Finding the biaxial strain in the (100) plane that gives MnSn2 (I4/mcm) the required mean nearest-neighbour distance

Target: a mean nearest-neighbour distance of 2.7366 Å for MnSn2 (I4/mcm), within 0.0020 Å. Setting varied: biaxial strain in the (100) plane. Method: PET-OMat-S in UPET 0.3.1. Keep in mind that the calculations are available at -2.25, -1.5, -0.75 and 0 % and at no other settings.

The first run, at 0 %, gives 2.7512 Å. At this point the result is too high. It is known that stretching a crystal usually moves its atoms apart. Following that, the next run uses −1.5 %, and the value there is 2.7206 Å. The last two runs suggest, by a straight line, a setting of about −0.72 %. At −0.75 %, the closest available, the result is 2.7362 Å. This falls inside the tolerance, so no further runs are needed. In total the search took three runs.

The table below lists all runs described above, in the order in which they were made.

```
strain (%),mean nearest-neighbour distance (Å)
0,2.7512
-1.5,2.7206
-0.75,2.7362
```